Among 8 crystals of space group I-42m, one with a c-axis lattice thermal conductivity at 300 K of 29.3 W/(m K) to within 2.0 W/(m K) is sought. Candidates are calculated one after another, using PBEsol in GPAW 26.7.0.

For each candidate, the mean atomic mass is known in advance. The values are as follows.

| candidate | mean atomic mass (u) |
|---|---|
| MgAl2Se4 | 56.3 |
| Al4As3P | 45.5 |
| Si7Sn | 39.4 |
| Al4Sb2AsP | 57.2 |
| MgGa2Se4 | 68.5 |
| Si7Ge | 33.7 |
| Si7C | 26.1 |
| Al4SbAs3 | 56.8 |

For crystals of space group I-42m, earlier results indicate that the c-axis lattice thermal conductivity at 300 K is mostly lower where the mean atomic mass is higher. This trend is used to select the next candidate.

1. For the first candidate, MgGa2Se4, the c-axis lattice thermal conductivity at 300 K comes out as 4.4 W/(m K).
2. Since the value falls short of the target, the search moves to a lower mean atomic mass and takes MgAl2Se4 (56.3 u). Its result is 4.9 W/(m K).
3. With the value too low, the next choice is Si7Sn, whose mean atomic mass of 39.4 u is lower. The calculation gives 28.5 W/(m K).

This meets the target within the tolerance, and the crystal sought is thus identified.